This search covers 10 crystals that contain platinum. It looks for a density of 22.03 g/cm³, within 0.40 g/cm³. Each run is a PBEsol calculation in VASP 6.6.1 for a single candidate.

The table lists the known mean atomic mass of each candidate.

```
candidate                mean atomic mass (u)
PtIr (WC type)                          193.7
GaPt3 (I4/mcm)                          163.7
Al3CuPtRu (Pmmm)                         73.4
PrInPt4 (F-43m)                         172.7
BaPtSn (P2_13)                          150.4
FeCo2Pt (P2/m)                           92.2
La2Al3Ga3Pd2Pt2 (P-3m1)                  97.6
GdPtSn2 (P4/mmm)                        147.4
K2PtCl6 (P4/mnc)                         54.0
Al6NiPt3 (P3m1)                          80.6
```

Earlier results cover crystals that contain platinum. Within this group, the density is mostly higher when the mean atomic mass is higher. This trend guides the next choice.

The first calculation is for BaPtSn. The result is 8.45 g/cm³.

The result falls short. The search moves to a higher mean atomic mass. The candidate is PtIr, at 193.7 u. The result is 21.99 g/cm³.

This crystal is the one sought. The search ends after two runs.